Using SevenNet-0 in SevenNet, we calculate the transverse speed of sound of 15 crystals that contain nickel one by one until we find a transverse speed of sound of 1.611 km/s within 0.050 km/s. The table below lists the volume per atom for each candidate, taken from earlier calculations.

| candidate | structure | volume per atom (Å³) |
|---|---|---|
| NiBi2 | C2/m | 23.94 |
| NiGeAs | half-Heusler | 16.39 |
| InNi2Sb | Pmn2_1 | 16.57 |
| CoNi2Pd | P-6m2 | 12.17 |
| Co2NiPd | Pmmm | 12.15 |
| CoNiCu | P3m1 | 11.28 |
| NiRuSiGe | Pm | 13.74 |
| Fe3CoNi2 | C2/m | 11.32 |
| Mg2Ni2Sn | P4/mbm | 16.57 |
| Ni2Pt12Ru | I4/m | 14.98 |
| VNiMo2Si2 | Pmma | 13.55 |
| MnNi5CuPt | Pmmm | 11.82 |
| MnCoNi5Pt | Pmmm | 11.66 |
| FeNiPt2 | P4/mmm | 13.57 |
| CoNiP2 | P-3m1 | 11.96 |

Among crystals that contain nickel, a larger volume per atom has so far mostly gone with a lower transverse speed of sound. This guides the choice of the next candidate. We start with Co2NiPd and obtain 2.602 km/s. The value exceeds the target. Next is InNi2Sb, with a larger volume per atom, namely 16.57 Å³. The calculation gives 1.403 km/s. Drawing a straight line through the last two results, we expect the target at a volume per atom of roughly 15.80 Å³. We take NiGeAs (16.39 Å³) and obtain 1.520 km/s. The result is below target, so Ni2Pt12Ru, with a smaller volume per atom of 14.98 Å³, is next. It gives 1.577 km/s. This crystal matches the target of 1.611 km/s, and the search ends after four runs.